Among 12 crystals that contain iron, I want one whose longitudinal speed of sound is 5.828 km/s, within 0.080 km/s. I run PET-OMat-S in UPET, one candidate after another.

Each candidate with its known mean atomic mass:

| candidate | mean atomic mass (u) |
|---|---|
| TiVMnFe (P4mm) | 52.4 |
| Li2FeCuO4 (I-4m2) | 24.7 |
| MnFeNi5Pd (Pmm2) | 63.8 |
| Fe5Co3NiPt (Amm2) | 71.0 |
| MnFeCoNi9 (Amm2) | 58.2 |
| LiFe3Co3SiGe3 (R3m) | 54.3 |
| AlFeNi2 (P4/mmm) | 50.1 |
| Nb7Fe6 (R-3m) | 75.8 |
| FeCo8Se8 (Fm-3m) | 68.2 |
| NbZn2Fe (P4/mmm) | 69.9 |
| AlFe6Si (R-3m) | 48.8 |
| FeNiPtW (P4mm) | 123.4 |

I rely on a trend seen in earlier results for crystals that contain iron: a higher mean atomic mass usually means a lower longitudinal speed of sound. I begin with Nb7Fe6 and get a longitudinal speed of sound of 5.195 km/s. That is below the target. Next is MnFeCoNi9, with a lower mean atomic mass of 58.2 u. Result: 5.856 km/s. So this is the one, and I stop here.